# A crystal with the wanted effective electron mass among crystals of four elements

I search 11 crystals of four elements for an effective electron mass of 0.499 mₑ, within 0.030 mₑ. Each candidate gets its own r2SCAN calculation in the unnamed plane-wave code. These values use structures that I first relax with PBEsol.

The table below lists the band gap of each candidate from earlier calculations.

| candidate | band gap (eV) |
|---|---|
| Sc2Ga2SiO8 (C2/m) | 4.044 |
| Ga3InCu4O8 (P-3m1) | 0.898 |
| Al2In4Sb3P3 (Cm) | 0.534 |
| Si2Ge3SnN8 (C2) | 2.401 |
| Tl2Pb3O5F2 (I4/mmm) | 0.581 |
| AlGa2BP4 (P3m1) | 0.914 |
| Zn2CdHgS4 (P3m1) | 1.256 |
| NaCuH2O2 (C2) | 2.324 |
| SiGeSn4N8 (Pm) | 1.257 |
| KCuH2O2 (C2) | 2.712 |
| Mg3ZrHf2O9 (P4/mmm) | 1.471 |

The choice follows a trend from earlier results for crystals of four elements: a larger band gap mostly comes with a larger effective electron mass.

My first calculation is for NaCuH2O2 and gives 1.050 mₑ.

The value is too high. Next is Al2In4Sb3P3, with a smaller band gap of 0.534 eV, and it gives 0.092 mₑ.

A straight line through the last two results puts the target at a band gap of about 1.294 eV. Of the crystals left, SiGeSn4N8 comes nearest (1.257 eV), and it gives 0.191 mₑ.

Since the result lies below the target, I pick Mg3ZrHf2O9, whose band gap is larger at 1.471 eV. It gives 0.298 mₑ.

I have no untried candidate left in the range that matters. The data and the search rule put the band gap of the wanted crystal between 1.471 eV and 2.324 eV, yet every remaining crystal lies outside that window. Mg3ZrHf2O9 comes closest with 0.298 mₑ.